We have 13 crystals that contain antimony. We want one with a minimum direct gap of 0.191 eV, give or take 0.040 eV. Each candidate is calculated in turn with PBE in CP2K. The geometries come from an earlier relaxation with rev-vdW-DF2.

Each candidate's mean atomic mass is known in advance, as follows:

| candidate | structure | mean atomic mass (u) |
|---|---|---|
| YGe2SbTe5 | P3m1 | 110 |
| GeSb2Te3Se | R3m | 111 |
| BiSbS3 | P3m1 | 85 |
| GeSb2Se4 | R3m | 90 |
| Ge2Sb2Te5 | P-3m1 | 114 |
| AgSbNCl | R3m | 70 |
| ScGe2SbTe5 | P3m1 | 106 |
| Ge2BiSbS5 | P3m1 | 71 |
| NbSn2SbO6 | Pmm2 | 55 |
| NbPb2SbO6 | Pmm2 | 73 |
| SnBiSbTe4 | R3m | 137 |
| Ge2BiSbSe5 | P3m1 | 97 |
| TaPb2SbO6 | Pmm2 | 81 |

For crystals that contain antimony, mean atomic mass and minimum direct gap tend to move in opposite directions. A higher mean atomic mass mostly means a smaller minimum direct gap. This trend steers the search. The first candidate is Ge2BiSbS5. Its minimum direct gap comes out as 0.487 eV. Too high. The next choice is GeSb2Se4, whose mean atomic mass is higher, at 90 u. Its result is 0.420 eV. The last result is too high. So the next candidate has a higher mean atomic mass: Ge2BiSbSe5, at 97 u. It gives 0.166 eV. The target was 0.191 eV. This crystal meets it, so the search stops here.